Target: a minimum optical phonon frequency of 444.5 cm⁻¹ ± 2.0 cm⁻¹ for WN (WC type), by adjusting the strain along [1-100] under uniaxial stress. Calculations: PBE, the unnamed code. Only the settings 0, +1.2, +2.4 and +3.6 % are available for runs.

We start at 0 % and obtain 449.8 cm⁻¹. +1.2 % is tried next and gives 443.7 cm⁻¹. It was the only direction left, because the first run used an extreme setting and its value was too high. This meets the target of 444.5 cm⁻¹ within tolerance, and the search ends after two runs in total. An interpolation between the runs puts the exact value of 444.5 cm⁻¹ at about +1.04 %.